This search runs through 11 crystals that contain aluminium one at a time, calculating the band gap with LDA in CP2K 2026.2, until one gives 0.682 eV within 0.040 eV. The crystal structures were relaxed beforehand with PBE. For each candidate, the mean atomic mass is known in advance. The table lists it.

\begin{tabular}{lr}
\hline
candidate & mean atomic mass (u) \\
\hline
Al3In5N8 (Cm) & 47.94 \\
Zr10Al6O (P-31m) & 64.13 \\
Al2Ga3Sb3As2 (R3m) & 77.83 \\
Sc2AlN3 (I4/mmm) & 26.49 \\
Y2Al3In3N8 (Cmm2) & 44.70 \\
Zn4AlInO7 (P6\_3/mmc) & 39.64 \\
Al2FeCo3 (P-3m1) & 47.77 \\
Sc8Al2GaInN12 (P-1) & 31.93 \\
AlFeO3 (R-3) & 26.16 \\
AlNi12SiGe2 (I4/mmm) & 56.54 \\
AlGaIn3Sb5 (Cm) & 105.00 \\
\hline
\end{tabular}

Earlier results for crystals that contain aluminium show that those with a higher mean atomic mass mostly have a smaller band gap. This guides the choice of candidates.

1. The calculation for AlNi12SiGe2 comes first and yields 0.000 eV.
2. Below target, so the next candidate is AlFeO3, with a lower mean atomic mass of 26.16 u. It gives 0.912 eV.
3. By a linear estimate, the target corresponds to a mean atomic mass of about 33.82 u. Among the remaining crystals, Sc8Al2GaInN12 at 31.93 u is closest. It gives 0.693 eV.

This crystal is the one sought, and the search stops after three runs.